### Finding a crystal with a given effective hole mass among crystals that contain oxygen

The search covers 15 crystals that contain oxygen. The goal is an effective hole mass within 0.1 mₑ of 1.9 mₑ, computed with r2SCAN+D3(BJ)-ATM in the unnamed code for one candidate after another. The table lists the band gap of each candidate, taken from earlier calculations.

```
candidate   structure  band gap (eV)
LaTaSiGeO8      I-4m2            3.6
LiAg3O2          R-3m            1.2
ZnSn3O4           P-1            1.2
H5SeC9ClO         P-1            1.3
AsPO4            Cmcm            1.6
MgHfSi2O7          C2            5.5
Zn2SiSnO6          R3            2.9
ZrTi3O8          Cmmm            2.3
P4S3O3             C2            2.3
MgZn3Cd2O6         Cm            1.0
K2BrClO6          R3m            4.8
ZnO          wurtzite            1.2
NbAlO4           Pbcn            3.2
ZrHfTiGeO8        I-4            2.6
LiScO2       P6_3/mmc            4.4
```

Earlier results for crystals that contain oxygen show that those with a larger band gap mostly have a larger effective hole mass. This guides the choice. The search starts with LiAg3O2, which yields 0.6 mₑ. The last result is below the target, so ZrHfTiGeO8 follows, whose band gap of 2.6 eV is larger. It yields 1.8 mₑ. With this result, the crystal fits the target of 1.9 mₑ, and no further candidates are needed. The search took two runs.